Search over share of Si replaced by Ge for a target density in SiO2 (P6_3/mmc)

We want to know the share of Si replaced by Ge at which SiO2 (P6_3/mmc) has a density of 2.71 g/cm³, to within 0.03 g/cm³. The runs below were done with r2SCAN+D3(BJ) in the unnamed code. Keep in mind that runs exist for 0, 25, 50, 75 and 100 % only.

The search begins with a run at 25 %. The result is 2.23 g/cm³. Too low. Since one point says nothing about the direction, we make a second run at 75 %, which gives 2.64 g/cm³. The value moved toward the target, though not far enough. A run further on, at 100 %, gives 2.81 g/cm³. Neither 75 % nor 100 %, which are adjacent settings, gives a result within the tolerance, although 2.71 g/cm³ falls between their results. Of the two, 75 % is closer, with 2.64 g/cm³. A linear estimate places the crossing at about 85 %.